Target: a refractive index at 589 nm with excitons of 2.263 for BN (P6_3/mmc), within 0.004. Setting to vary: pressure. Each value is calculated with HSE06+BSE in VASP. The crystal structures were relaxed beforehand with r2SCAN+rVV10. Only 0, 2, 4 and 8 GPa can be used as settings.

We start at 0 GPa. The result is 2.179. As the first run was made at an end of the range and fell short, there is just one direction left to explore. Trying 4 GPa gives 2.229. A straight line through the last two runs reaches the target at about 6.7 GPa. The nearest available setting is 8 GPa. It gives 2.266. The result lies within the tolerance, so the search is over.

For reference, the full list of runs follows. They are in the order they were done.

```
pressure (GPa)  refractive index at 589 nm, with excitons
0                                                   2.179
4                                                   2.229
8                                                   2.266
```